The question is which of 15 films with (110) faces has an electron affinity of 3.866 eV, to within 0.100 eV. We answer it with r2SCAN+rVV10 calculations in VASP, one candidate at a time. We use crystal structures that were previously relaxed with r2SCAN. Earlier calculations provide the band gap for every candidate, as the following table shows.

| candidate | crystal structure | film | band gap (eV) |
|---|---|---|---|
| LaVO4(110) | I4_1/amd | 10.5 Å | 3.2 |
| CdSe(110) | zinc blende | 6.5 Å | 1.8 |
| BN(110) | zinc blende | 7.6 Å | 3.0 |
| Mg2SeS(110) | P4/mmm | 5.3 Å | 3.4 |
| BP(110) | zinc blende | 14.4 Å | 0.6 |
| Ga3AsN2(110) | Cmc2_1 | 10.3 Å | 1.5 |
| PbTe(110) | rock salt | 13.7 Å | 1.1 |
| ZrSiO4(110) | I4_1/amd | 9.4 Å | 4.7 |
| BeSnAs2(110) | I-42d | 4.0 Å | 1.0 |
| PbSe(110) | rock salt | 8.8 Å | 1.4 |
| GeO2(110) | rutile | 15.6 Å | 2.1 |
| ZnS(110) | zinc blende | 3.8 Å | 3.3 |
| Rb2ICl(110) | P4/mmm | 14.6 Å | 4.1 |
| HgS(110) | zinc blende | 4.2 Å | 1.4 |
| SiGe(110) | zinc blende | 9.8 Å, H-capped | 1.3 |

In earlier results for films with (110) faces, the electron affinity is mostly smaller where the band gap is larger. This guides which candidate we examine next.

1. Starting with BP(110), we find an electron affinity of 5.125 eV.
2. The value exceeds the target, and we choose GeO2(110), whose band gap is larger at 2.1 eV. It gives 6.035 eV.
3. Contrary to the rule of thumb, GeO2(110) lands further from the target, which shows that band gap is not all that counts. The search goes on. To bring the value down, we select ZrSiO4(110), whose band gap of 4.7 eV is larger, and obtain 3.445 eV.
4. The straight line through the last two results meets the target at a band gap of about 4.3 eV, so Rb2ICl(110), with 4.1 eV, comes next. It gives 1.249 eV.
5. With Rb2ICl(110), the result moves the wrong way, against the rule of thumb. This means band gap does not account for everything, and we go on with the search. To bring the value up, we select BN(110), whose band gap of 3.0 eV is smaller, and obtain 3.809 eV.

This crystal is the one sought, and the search ends.